This page tracks a search among 11 crystals of two elements. The goal is a minimum direct gap of 0.870 eV, give or take 0.200 eV. Candidates are calculated one by one with RPBE in GPAW 26.7.0.

The table below gives the known mean atomic mass of each candidate.

| candidate | structure | mean atomic mass (u) |
|---|---|---|
| CeO2 | fluorite | 57 |
| MgTe | wurtzite | 76 |
| CO2 | P3_121 | 15 |
| TiO2 | P3_221 | 27 |
| MgF2 | fluorite | 21 |
| AlN | zinc blende | 20 |
| PbSe | rock salt | 143 |
| TiO2 | I4_1/amd | 27 |
| SiO2 | P3_221 | 20 |
| PbF2 | fluorite | 82 |
| AlH3 | Pnnm | 8 |

We pick candidates using earlier results for crystals of two elements. In that group, a higher mean atomic mass mostly means a smaller minimum direct gap. The first candidate is MgF2. Its minimum direct gap comes out as 6.858 eV. The result is above the target. The next candidate should have a higher mean atomic mass. We take PbSe, whose mean atomic mass is 143 u, and get 0.572 eV. The value falls short. PbF2 has a lower mean atomic mass, namely 82 u. We calculate it and get 4.606 eV. Status: finished, no crystal found. From the results and the search rule, the wanted crystal would need a mean atomic mass from 82 u to 143 u. No remaining candidate has a mean atomic mass in that span. The closest value was the one for PbSe, at 0.572 eV.